Searching among crystals of space group Pm for a target net spin moment per atom outside the frozen 4f shells

This section identifies a crystal among 13 crystals of space group Pm whose net spin moment per atom outside the frozen 4f shells equals 0.14 μB within 0.01 μB. Each candidate is calculated in turn with PBE in VASP. Earlier calculations give the following values of volume per atom for the candidates.

\begin{tabular}{lr}
\hline
candidate & volume per atom (Å³) \\
\hline
Pr2Mn9Co3P7 & 13.03 \\
Ho2Cr12As7 & 15.17 \\
Pr2V3Cu9P7 & 14.31 \\
Nd6Ni2Si3 & 24.50 \\
Nd9Tm3Fe2Bi4 & 29.78 \\
Sm2Mn3Cu9P7 & 14.36 \\
Sm5CoRh7Sn15 & 21.73 \\
Pr3Mn9Ga2Ge3 & 17.46 \\
Pr2Al2NiCu & 20.47 \\
Pr2Cr12P7 & 13.92 \\
Tb3Sc2Mn9Si7 & 15.70 \\
Nd2Mn3Cu9As7 & 16.19 \\
Tb9V3PdRe & 25.06 \\
\hline
\end{tabular}

The choice of candidates follows a trend seen in earlier results for crystals of space group Pm. In these, a larger volume per atom usually comes with a smaller net spin moment per atom outside the frozen 4f shells.

Our first calculation, for Nd9Tm3Fe2Bi4, gives 0.05 μB. To bring the value up, we move to Tb9V3PdRe, which has a smaller volume per atom (25.06 Å³). Its result is 0.00 μB. Contrary to the rule of thumb, Tb9V3PdRe takes the value further from the target. The volume per atom evidently does not decide the outcome alone, and the search goes on. Since the result is too low, the next candidate has a smaller volume per atom. Pr3Mn9Ga2Ge3 (17.46 Å³) gives 0.14 μB. With this result inside the tolerance, the search identifies this crystal and concludes after three runs.